### Screening crystals that contain tungsten for a target Grüneisen parameter

Target: a Grüneisen parameter of 2.170 within 0.030, among 14 crystals that contain tungsten. Each candidate is calculated in turn with PET-OMAD-S in UPET 0.3.1. The bulk modulus of each candidate is known from earlier calculations:

```
candidate  structure  bulk modulus (GPa)
VW             Fd-3m                 231
TaWN          P4/nmm                 321
TaW2          I4/mmm                 251
TiW2          I4/mmm                 207
V3W            Fm-3m                 196
WB          I4_1/amd                 313
TaNbRuW        F-43m                 242
WMo        CsCl type                 279
BaWO4         I4_1/a                  60
FeW2B2          Immm                 323
PtW             Pmma                 307
TiTaW2          Pmmm                 207
WAs2            C2/m                 149
WGe3O8          Immm                 198
```

Earlier results for crystals that contain tungsten show that a higher bulk modulus mostly goes with a larger Grüneisen parameter. This guides the choice among the candidates.

1. For TaNbRuW, the first candidate, the Grüneisen parameter is 1.919.
2. The result is too low, so PtW follows, with a higher bulk modulus of 307 GPa. It yields 2.170.

The result is within the tolerance, and this crystal is the one sought.